At which biaxial strain in the plane normal to [001] does the volume per atom of CdTe (zinc blende) reach 33.13 Å³, within 0.02 Å³? Calculations with LDA in the unnamed plane-wave code answer this. The runs are limited to -3, -2.5, -2, -1.5, -1, -0.5, 0, +0.5, +1, +1.5, +2, +2.5 and +3 %.

At 0 %, the first run yields 32.90 Å³. So far the result is too low. Since stretching a crystal usually gives it more volume, the next run uses +1 %. The result is 33.10 Å³. The last change was in the right direction. It was too small, so +2 % comes next. It yields 33.27 Å³. The target is bracketed by the runs at +1 % and +2 %. We run at +1.5 % in between and get 33.19 Å³. The target of 33.13 Å³ lies between the results for +1 % and +1.5 %. Neither result is within the tolerance. The closer one is +1 %, with 33.10 Å³. A straight line between the two results reaches the target at about +1.17 %.